This search looks for a density of 6.21 g/cm³, within 0.50 g/cm³, among 12 crystals of two elements. Each candidate is calculated in turn, using PBEsol+D3 in Quantum ESPRESSO.

Known mean atomic mass of each candidate:

| candidate | structure | mean atomic mass (u) |
|---|---|---|
| MoGe2 | I4/mmm | 80.4 |
| MgS | rock salt | 28.2 |
| SnTe | rock salt | 123.2 |
| FeO | rock salt | 35.9 |
| BN | zinc blende | 12.4 |
| PtSe2 | CdI2 type | 117.7 |
| TiAs | NiAs type | 61.4 |
| NiPt | P4/mmm | 126.9 |
| TiPd | P4/mmm | 77.1 |
| PtTe | R-3m | 161.3 |
| PbO | P4/nmm | 111.6 |
| AgAu | WC type | 152.4 |

The search relies on a rule for crystals of two elements. From earlier results, those with a higher mean atomic mass mostly show a higher density.

The search begins with NiPt, which gives 16.72 g/cm³. The result is above the target. Next is BN, whose mean atomic mass is lower, at 12.4 u. It gives 3.52 g/cm³. A straight line through the last two results points to a mean atomic mass of about 35.7 u. So FeO, with 35.9 u, is next. This gives 6.27 g/cm³. This crystal meets the target of 6.21 g/cm³. The search ends here.